What biaxial strain in the (001) plane gives ZrRu (CsCl type) the c-axis Drude plasma energy we want?

We want the biaxial strain in the (001) plane at which ZrRu (CsCl type) has a c-axis Drude plasma energy of 4.601 eV, to within 0.010 eV, and we find it with r2SCAN calculations in the unnamed code. Only -3, -1.5, +1.5 and +3 % are available as settings for the runs.

To begin with, a run at +1.5 % gives 4.680 eV. The value is above the target, and it is not yet clear which way the setting should change. At -1.5 % the result is 4.771 eV.

On a straight line through the last two points, the target sits at about +4.1 %. The closest setting available is +3 %, with a result of 4.607 eV. With this result inside the tolerance, the search is complete after three runs.